### Screening crystals that contain nitrogen by density

This memo tracks a search through 14 crystals that contain nitrogen for a density of 10.74 g/cm³, within 0.30 g/cm³. Each candidate is run separately with PBEsol in VASP. The table gives the mean atomic mass of each candidate, which is known in advance.

| candidate | mean atomic mass (u) |
|---|---|
| ScGaB2N4 (Amm2) | 24.0 |
| GaIn3SbN3 (Pm) | 72.2 |
| Hf4TiCrC2N4 (Amm2) | 74.5 |
| Ti3Mo2C2N3 (R3m) | 40.2 |
| Sc3In5N8 (P-42m) | 51.3 |
| TaNb2N3 (P-62m) | 68.1 |
| Ti2SeN2 (Cmc2_1) | 40.5 |
| Ta2Nb3WC3N3 (P31m) | 75.2 |
| Al6As5N (P31m) | 45.9 |
| GaAlN2 (R3m) | 31.2 |
| LiBeN (P2_1/c) | 10.0 |
| MgZnBiSbN4 (I-4m2) | 59.6 |
| ZrHfMo2N4 (Pmm2) | 64.7 |
| TiNb2N3 (I4/mmm) | 45.9 |

Earlier work on crystals that contain nitrogen gives a useful rule of thumb: higher mean atomic mass, mostly higher density. That is what steers the next pick.

Our first run is on Ti3Mo2C2N3, which gives 6.86 g/cm³.

That is too low, so we move to a crystal with a higher mean atomic mass: TaNb2N3, at 68.1 u. It gives 10.69 g/cm³.

The search is done, since this crystal is the match. Total: two runs.